**Searching crystals that contain indium for a target band gap**

Goal: a band gap of 1.19 eV, within 0.07 eV, among 12 crystals that contain indium. Candidates are calculated singly with PW91 in SIESTA 5.4.2. The structures used here come from an earlier relaxation with r2SCAN.

Known values of the mean atomic mass for the candidates are listed here.

| candidate | structure | mean atomic mass (u) |
|---|---|---|
| InAlN2 | P-6m2 | 42.5 |
| InAlN2 | Pna2_1 | 42.5 |
| ScIn2Cu3O6 | C2/m | 46.8 |
| Sr2VInO6 | Fm-3m | 43.7 |
| ScGaInN3 | I4mm | 45.3 |
| YScInN3 | I4mm | 48.5 |
| InHO2 | Pmn2_1 | 37.0 |
| InAlN2 | I-42d | 42.5 |
| In7Pt3 | Im-3m | 138.9 |
| MgIn2N2F2 | F-43m | 45.7 |
| AlGa3In2N6 | P31m | 45.8 |
| In2O3 | R-3c | 55.5 |

Guide for the search: in earlier results for crystals that contain indium, a higher mean atomic mass mostly came with a smaller band gap.

The calculation for In2O3, the first candidate, gives 1.09 eV.

Too low, so we move to a lower mean atomic mass. For YScInN3, with 48.5 u, the result is 0.63 eV.

The result for YScInN3 moved away from the target, against the rule of thumb. So the mean atomic mass is not all that counts, and the search goes on. Being below the target, this result points to a lower mean atomic mass. InHO2, with 37.0 u, was therefore calculated next and gives 1.91 eV.

Joining the last two results by a straight line gives a mean atomic mass of about 43.5 u. Among those left, Sr2VInO6, at 43.7 u, is nearest. Its result is 1.69 eV.

From a straight line through the two latest results, the target lies at a mean atomic mass of roughly 58.9 u. We take ScIn2Cu3O6, with 46.8 u, and obtain 1.15 eV.

Its value matches the target of 1.19 eV within the tolerance, so this is the crystal we were looking for.